We're looking among 11 crystals that contain iodine for one with a formation energy of 0.182 eV/atom, give or take 0.040 eV/atom. Each candidate is calculated with rev-vdW-DF2 in VASP, one after the other. So before starting, here is the volume per atom of each candidate, as found in earlier calculations.

```
candidate	structure	volume per atom (Å³)
RuAsI	P-6m2	22.54
TiWP2I2	P-6m2	24.34
Mg3ICl5	P31m	24.93
SiSeI2	C2/m	31.35
In2IBr	Amm2	34.80
CdPb2I6	P3m1	40.01
RuWP2I2	P-6m2	20.44
W4As4I3Br	Pm	22.57
SbAsS2I2	Pmc2_1	28.48
Ag2ICl	Amm2	24.10
GaInAsI	P-6m2	34.93
```

For crystals that contain iodine, the volume per atom and the formation energy have mostly moved in opposite directions in earlier results: a larger volume per atom, a lower formation energy. That tells us where to look next.

We start with Ag2ICl, and its formation energy comes out at -0.402 eV/atom.

The result is below the target, so we pick a crystal with a smaller volume per atom, namely RuWP2I2 at 20.44 Å³, and get 0.201 eV/atom.

That meets the target of 0.182 eV/atom within the tolerance, so this crystal is the answer. The search took two runs.